### Finding the thickness of a film with (001) faces at which RbF (rock salt) reaches a target electron affinity

Which thickness of a film with (001) faces gives RbF (rock salt) an electron affinity of 0.797 eV, within 0.003 eV? Runs with PBE+D3(BJ) in GPAW 26.7.0 are carried out until this is settled. Structural relaxation was carried out beforehand, with PBE. Each run must use one of the following settings: 5.7, 11.5, 17.2 and 23 Å.

Starting at 5.7 Å, the value comes out as 0.900 eV. An initial value above the target, obtained at the limit of the range, left settings on only one side to try. Next was 17.2 Å: 0.807 eV. Since the previous step did not go far enough, the search continues at 23 Å, with the result 0.799 eV. Since this is within the tolerance, the search is complete.